To find which of 10 films that contain silicon reaches an ionisation energy of 4.449 eV (within 0.100 eV), I ran PBE in CP2K 2026.2 on one candidate after another. I collected the band gap of the candidates from earlier calculations in this table:

```
candidate,crystal structure,film,band gap (eV)
LaNbSi2O8(100),I-4m2,10.4 Å,2.299
SiC(110),zinc blende,"10.8 Å, H-capped",2.020
Si5Ge(010),Imm2,"11.6 Å, H-capped",1.019
Si3GeC4(010),Cm,5.7 Å,0.527
SiSn(010),Amm2,"6.4 Å, H-capped",0.368
SiGe2Sn(001),C2/m,"21.3 Å, H-capped",0.234
Si3Ge2C(11-20),P3m1,3.6 Å,0.549
SiGeN2O(100),P2_1,14.5 Å,2.890
GeSiC2(110),I-42d,"9.5 Å, H-capped",2.219
SiGe3(10-10),P6_3mc,"3.5 Å, H-capped",1.616
```

In earlier results for films that contain silicon, the ones with a larger band gap mostly had a higher ionisation energy, which is what I used here.

For SiC(110), my first candidate, the ionisation energy is 5.090 eV. With the value too high, the next candidate is SiGe3(10-10), with a smaller band gap (1.616 eV). It yields 4.913 eV. A linear estimate from the last two results gives a band gap of roughly 0.557 eV, so I went with Si3Ge2C(11-20) (0.549 eV), the closest left, and got 4.742 eV. Since the value is too high, the next choice is SiGe2Sn(001), whose band gap is smaller at 0.234 eV. The result is 4.456 eV. That does it: SiGe2Sn(001) gives 4.456 eV, close enough to 4.449 eV. It took four runs.